The search seeks, among 11 crystals of two elements, one with a Young's modulus of 329 GPa to within 10 GPa, calculating each candidate in turn with vdW-DF2 in SIESTA 5.4.2. For each candidate, the volume per atom from earlier calculations is as follows.

| candidate | structure | volume per atom (Å³) |
|---|---|---|
| Li3Au | Fm-3m | 15.875 |
| Li3Cd | Fm-3m | 18.029 |
| KCl | rock salt | 31.625 |
| AlN | rock salt | 8.941 |
| NaCl | rock salt | 23.121 |
| Li3Zn | Fm-3m | 15.910 |
| Li3Ag | Fm-3m | 16.776 |
| ScN | rock salt | 12.134 |
| RbCl | rock salt | 36.217 |
| CsCl | rock salt | 41.745 |
| CaTe | zinc blende | 45.064 |

In earlier results for crystals of two elements, those with a larger volume per atom mostly showed a lower Young's modulus. Candidates are chosen with this in mind.

The first candidate, CaTe, gives a Young's modulus of 8 GPa.

Since the value is too low, Li3Ag follows, with its smaller volume per atom of 16.776 Å³. The result is 25 GPa.

To raise the result, AlN, with a smaller volume per atom of 8.941 Å³, is calculated next: 419 GPa.

The last two results, joined by a straight line, point to a volume per atom near 10.731 Å³. Among those left, ScN at 12.134 Å³ is closest, and it gives 332 GPa.

This crystal is therefore the one sought, and the search ends.